The task is to find, among 10 crystals of two elements, a crystal whose maximum zone-centre phonon frequency without LO shift lies within 30.0 cm⁻¹ of 225.4 cm⁻¹. Candidates are calculated one after the other with WC in SIESTA. Earlier calculations provide the mean nearest-neighbour distance for every candidate, as listed in the table.

\begin{tabular}{lr}
\hline
candidate & mean nearest-neighbour distance (Å) \\
\hline
AlP (wurtzite) & 2.378 \\
Ni3Si (Cu3Au type) & 2.457 \\
PtTe (P4\_2/mmc) & 2.614 \\
Si3N4 (I-43d) & 1.754 \\
NiMo (P2/m) & 2.572 \\
BP (wurtzite) & 1.968 \\
SnTe (R3m) & 3.125 \\
TaC (rock salt) & 2.227 \\
CuAu3 (Cu3Au type) & 2.819 \\
HfO2 (P4\_2/mnm) & 2.079 \\
\hline
\end{tabular}

Since earlier results for crystals of two elements show that those with a larger mean nearest-neighbour distance mostly have a lower maximum zone-centre phonon frequency without LO shift, the mean nearest-neighbour distance of each candidate offered a guide to where its maximum zone-centre phonon frequency without LO shift would lie.

Starting with TaC, the calculation gives 558.3 cm⁻¹. This is too high, so a crystal with a larger mean nearest-neighbour distance is next: PtTe, whose mean nearest-neighbour distance is 2.614 Å. It gives 225.1 cm⁻¹. This crystal is the one that was looked for, and the search ends after two runs.